**Which of the crystals that contain sulfur has the wanted band gap**

The search covers 14 crystals that contain sulfur. The goal is a band gap of 2.08 eV, within 0.09 eV. Each candidate is calculated in turn with LDA in FLEUR. All calculations start from structures relaxed with PBEsol.

The mean atomic mass of each candidate is already known:

```
candidate             mean atomic mass (u)
MgCd2S3 (I-4m2)                       57.6
Cd2SeS (P4/mmm)                       84.0
Zr2SN2 (P-3m1)                        48.5
SrS (rock salt)                       59.8
ZnCd2SeS2 (I-4m2)                     72.2
LaS (rock salt)                       85.5
MoS (NiAs type)                       64.0
TiSn3S8 (R-3m)                        55.0
CdSiCS (P3m1)                         46.1
As3Se2S (P-3m1)                       69.1
MgZn2S3 (P3m1)                        41.9
MnCoS (half-Heusler)                  48.6
ZnS (wurtzite)                        48.7
Li2S (antifluorite)                   15.3
```

The candidates are crystals that contain sulfur. In earlier results for such crystals, a higher mean atomic mass mostly went with a smaller band gap. This rule guides the search.

First comes Zr2SN2, with a band gap of 0.51 eV. The value is too low. So the next pick is MgZn2S3, whose mean atomic mass is lower, at 41.9 u. It gives 2.15 eV. This crystal meets the target of 2.08 eV. The search stops here.